Runs with rigid-ion Morse in LAMMPS are used to determine the biaxial strain in the (11-20) plane at which MgZnO2 (R-3m) has a mean nearest-neighbour distance of 2.082 Å, within 0.002 Å. Runs can be carried out at -1.5, -0.75, 0, +0.75 and +1.5 %, and nowhere in between.

A first run at 0 % yields 2.097 Å.
At this stage the result is too high. It is known that stretching a crystal usually moves its atoms apart, so the search moved to -1.5 %, which gave 2.065 Å.
A straight line through the last two runs reaches the target at about -0.70 %. The nearest available setting is -0.75 %, which gives 2.081 Å.
The result is within the tolerance, and no further runs are needed.